## Which of the crystals that contain tin has the effective electron mass we want?

Using PBE+D3 in GPAW, I calculate the effective electron mass of 9 crystals that contain tin one by one until one comes to 0.39 mₑ, within 0.02 mₑ. The crystal structures come from an earlier relaxation with PBEsol.

For each candidate, the band gap is known from earlier work, and I collect the values in the following table.

| candidate | band gap (eV) |
|---|---|
| SiSnSe4 (C2) | 1.0 |
| Li2GeSnN2O2 (Pc) | 2.4 |
| Li4Ge3SnN4O4 (P1) | 2.9 |
| Li4GeSn3N4O4 (P1) | 2.0 |
| SiSnS4 (C2) | 1.7 |
| SnO2 (I4_1/amd) | 1.4 |
| Sn3N4 (P31c) | 0.3 |
| GeSn3O8 (C2/m) | 1.0 |
| Si3SnO8 (C2) | 3.6 |

For crystals that contain tin, a larger band gap has mostly gone with a larger effective electron mass in earlier results, and this guides my choice.

I start with Li4GeSn3N4O4. The calculation gives 0.32 mₑ. Too low. The next candidate should have a larger band gap, so I pick Li2GeSnN2O2 (2.4 eV), which gives 0.34 mₑ. I draw a straight line through the last two points and read off a band gap of about 3.4 eV. Among those left, Si3SnO8 (3.6 eV) is nearest, and I get 0.76 mₑ. The result is above the target. I therefore choose Li4Ge3SnN4O4, with a smaller band gap of 2.9 eV, and get 0.38 mₑ. The result for Li4Ge3SnN4O4 is 0.38 mₑ, which meets the target. I stop here after four runs.